## Density of crystals that contain arsenic: locating a target value

Task: find, among 12 crystals that contain arsenic, a crystal whose density is 3.8 g/cm³ (tolerance 0.2 g/cm³). Method: LDA, program: unnamed code, one candidate per run. The table below gives the known mean atomic mass of each candidate.

\begin{tabular}{lrr}
\hline
candidate & structure & mean atomic mass (u) \\
\hline
Al5GaAs3P2N & Cm & 42.1 \\
AlB3As4 & P-6m2 & 44.9 \\
Al2AsP & P3m1 & 40.0 \\
MgGa2As2 & Cmmm & 62.7 \\
GaAlAs2 & P-4m2 & 61.6 \\
Ga2In2As3F3 & R3 & 65.1 \\
In5Sb4As & P4/mmm & 113.6 \\
AlGa5As3P2N & Cm & 56.4 \\
Pd2AsP3 & P1 & 63.4 \\
Ga2AsP & Ima2 & 61.3 \\
Ga2AgAs2 & Cmmm & 79.4 \\
Al3AsP2 & P3m1 & 36.3 \\
\hline
\end{tabular}

Within crystals that contain arsenic, earlier results show that candidates with a higher mean atomic mass mostly have a higher density. The next candidate is chosen accordingly. The first candidate is Al3AsP2. Its density comes out at 2.9 g/cm³. Since the value is below the target, we move to a higher mean atomic mass and take AlB3As4, whose mean atomic mass is 44.9 u. The result is 3.8 g/cm³. The tolerance is met, and the search ends with this crystal.